Target for this search: a maximum zone-centre phonon frequency without LO shift of 699.61 cm⁻¹ for B2SbAs (P-4m2), within 1.00 cm⁻¹, set by choosing the biaxial strain in the (001) plane. The runs are done with PBEsol in Quantum ESPRESSO. For now, the runs are limited to the settings -2.25, -1.5, -0.75 and 0 %.

At -0.75 %, the first result is 681.67 cm⁻¹.

Next comes -2.25 %, because the value is too low and one run alone does not tell which way to go. This gives 699.75 cm⁻¹. Here the result falls within the tolerance around the target 699.61 cm⁻¹, and the search ends.